Finding the biaxial strain in the (001) plane that gives ZrHf3O8 (P-42m) its desired density

At which biaxial strain in the (001) plane does the density of ZrHf3O8 (P-42m) reach 9.887 g/cm³, within 0.020 g/cm³? Calculations with PET-OMAD-S in UPET are used to answer this question. Within this study, a crystal can be computed at -2.25, -1.5, -0.75 and 0 % only.

At 0 %, the starting point, the calculation returns 9.562 g/cm³.

It is well established that stretching a crystal usually lowers its density. As the current result was too low, the setting −1.5 % was the sensible next choice, and it returned 9.790 g/cm³.

Drawing a straight line through the last two points places the target near −2.14 %. The run is made at −2.25 %, the nearest possible setting, and returns 9.900 g/cm³.

The result falls within the tolerance, which concludes the search.